## Finding the biaxial strain in the (010) plane that gives Hf3NiSi4 (Pm) the wanted volume per atom

For Hf3NiSi4 (Pm), I want to know at which biaxial strain in the (010) plane the volume per atom equals 16.331 Å³ to within 0.030 Å³. I run UPET 0.3.1 with PET-OMat-S at a series of settings to find out. My runs are restricted to 0, +0.75, +1.5 and +2.25 %.

I started at 0 %, which gives 16.246 Å³. The value so far was too low. Since stretching a crystal usually gives it more volume, I moved to +1.5 %, on the side this points to, and obtained 16.526 Å³. Drawing a straight line through the last two results, I estimate the target at roughly +0.46 %. I ran the closest available setting, +0.75 %, and got 16.395 Å³. No setting meets the tolerance. The target of 16.331 Å³ lies between the results for 0 % and +0.75 %, which are neighbours among the available settings, but neither result is close enough. The closer of the two is +0.75 %, at 16.395 Å³. A straight line between the two results reaches the target at about +0.43 %.